A hunt through films with (100) faces that contain ruthenium for a given density of states near the Fermi level

Candidate by candidate, PBEsol calculations in VASP test 12 films with (100) faces that contain ruthenium for a density of states near the Fermi level within 0.040 states/eV per atom of 1.211 states/eV per atom. The following table collects the mean nearest-neighbour distance of each candidate, as known from earlier calculations.

| candidate | crystal structure | film | mean nearest-neighbour distance (Å) |
|---|---|---|---|
| Al4RuMo(100) | Cmmm | 9.0 Å | 2.598 |
| Co3IrRu2(100) | – | 9 Å, Ir at the surface | 2.456 |
| NiRuSiGe(100) | P2_1 | 4.6 Å | 2.340 |
| PdPt3Ru(100) | – | 8 Å, Ru at the surface | 2.621 |
| RuPbO4(100) | P-42_1m | 9.5 Å | 1.917 |
| RuMo(100) | C2 | 10.5 Å | 2.563 |
| Th2Co3RuAs4(100) | – | 8 Å, Ru at the surface | 2.435 |
| CoRuSiGe(100) | P2_1 | 9.2 Å | 2.321 |
| RuWO4(100) | – | 10 Å, O at the surface | 1.921 |
| Ir6Ru(100) | C2/m | 8.5 Å | 2.608 |
| Ru3W3S2O10(100) | – | 10 Å, S at the surface | 1.971 |
| IrRuO4(100) | P-42_1m | 6.7 Å | 1.924 |

Earlier data on films with (100) faces that contain ruthenium suggest that the mean nearest-neighbour distance and the density of states near the Fermi level rise together: a larger mean nearest-neighbour distance mostly comes with a higher density of states near the Fermi level. The choice of candidates follows this.

First up is RuMo(100), yielding 1.033 states/eV per atom.

Too low. We turn to Ir6Ru(100), whose mean nearest-neighbour distance is larger at 2.608 Å, and obtain 1.222 states/eV per atom.

This is the crystal the search is after, found after two runs.